Screening crystals of space group Cmcm for band gap

Calculations with mBEEF in VASP, carried out for one candidate at a time, are used to find which of 9 crystals of space group Cmcm has a band gap of 4.83 eV within 0.20 eV. Values of formation energy for the candidates, obtained in earlier calculations, are collected in the table below.

| candidate | formation energy (eV/atom) |
|---|---|
| Ba2SrO3 | -2.81 |
| MgZr2O5 | -3.56 |
| MgTi2O5 | -3.31 |
| BaSr2O3 | -2.84 |
| Li4SnO4 | -2.10 |
| Ti3Ru | -0.40 |
| Li4GeO4 | -2.27 |
| V3Ru | -0.37 |
| Ta3Ru | -0.28 |

Earlier results for crystals of space group Cmcm show that those with a higher formation energy mostly have a smaller band gap. This trend guides the choice of candidates.

For the first candidate, V3Ru, the calculation gives 0.00 eV.

The value lies below the target. The search therefore moves to MgTi2O5, with a lower formation energy of -3.31 eV/atom, and obtains 3.33 eV.

As the result falls short of the target, the next candidate has a lower formation energy. This is MgZr2O5, at -3.56 eV/atom, which gives 4.96 eV.

This crystal thus meets the target of 4.83 eV within the tolerance and ends the search after three runs.